### A target net spin moment per atom among crystals of space group Pmc2_1

Among 10 crystals of space group Pmc2_1, we look for a net spin moment per atom of 0.5 μB within 0.1 μB, computing each candidate with PBE in VASP.

The table below lists the volume per atom of each candidate from earlier calculations.

| candidate | volume per atom (Å³) |
|---|---|
| SrMnPt | 22.96 |
| FeCo2WP2 | 11.65 |
| MgMn4Ge | 13.77 |
| TaCoPtAs3 | 15.94 |
| AlNi4Ge | 11.66 |
| Mn2FeCoP2 | 11.27 |
| FeCoB2 | 7.85 |
| Mn2Ni2SiGe | 12.47 |
| TiVO4 | 16.50 |
| Ba2Mn3Ge | 27.84 |

Among crystals of space group Pmc2_1, a larger volume per atom has mostly gone together with a smaller net spin moment per atom in earlier results, and the search makes use of this.

For Mn2FeCoP2, the first candidate, we obtain a net spin moment per atom of 1.0 μB.

The result lies above the target. We move to a larger volume per atom and choose TiVO4 (16.50 Å³), which yields 0.2 μB.

A linear estimate from the last two results places the target near a volume per atom of 14.54 Å³. We take MgMn4Ge, the closest remaining candidate at 13.77 Å³, and obtain 0.1 μB.

With MgMn4Ge we move away from the target despite its volume per atom. We keep searching. Since the result is too low, we go to a smaller volume per atom: FeCo2WP2, at 11.65 Å³, gives 0.4 μB.

With its value inside the tolerance around the target of 0.5 μB, this crystal completes the search after four runs.